Exercise: find the pressure for which the effective hole mass of MgPbS2 (P3m1) equals 0.64 mₑ to within 0.01 mₑ. We use GLLB-SC, as implemented in GPAW. The geometries used here come from an earlier relaxation with r2SCAN. The calculations are limited to the settings 0, 2, 4 and 8 GPa.

Start with a run at 0 GPa. This gives 0.72 mₑ. The first setting lies at the end of the range. Its value is too high. So the search continues on the one side that is left, with 2 GPa. This gives 0.68 mₑ.

A straight line through the last two runs reaches the target at about 4.0 GPa. The nearest available setting is 4 GPa. It gives 0.64 mₑ. The tolerance is met. The search took three runs.